## Selection from crystals that contain lutetium by density

Among 17 crystals that contain lutetium, one with a density of 6.854 g/cm³ within 0.200 g/cm³ is searched for. Each candidate is calculated in turn with PBE using VASP 6.6.1. Known values of the mean atomic mass for all candidates are as follows.

| candidate | structure | mean atomic mass (u) |
|---|---|---|
| LuY3Cl2 | P6/mmm | 85 |
| La2LuN3 | P4/mmm | 82 |
| LuRu3B2 | P6/mmm | 83 |
| Lu5Ta3 | P4/mmm | 177 |
| LuIn2Au2Si | P-4m2 | 138 |
| LuNb2Br3 | P6/mmm | 100 |
| LuAg3P4 | P-3m1 | 78 |
| La3LuO2 | P-3m1 | 104 |
| LuPdO2 | P6/mmm | 78 |
| Lu2Si3P | P4/mmm | 78 |
| Lu3F2 | P-4m2 | 113 |
| LiLuC | P4/mmm | 65 |
| LuHf4O | P-6m2 | 151 |
| LaLu2N3 | P-4m2 | 88 |
| Lu2AsN | P4/mmm | 110 |
| LuHf4O | F-43m | 151 |
| Lu2Sc3N | P6/mmm | 83 |

For crystals that contain lutetium, earlier calculations indicate that the density is mostly higher where the mean atomic mass is higher. Candidates are selected with this in mind.

First, Lu3F2 is calculated. Its density is 9.371 g/cm³. This is too high, so a crystal with a lower mean atomic mass is taken next: LuAg3P4, with 78 u. It gives 6.960 g/cm³. The crystal sought is thus identified after two runs.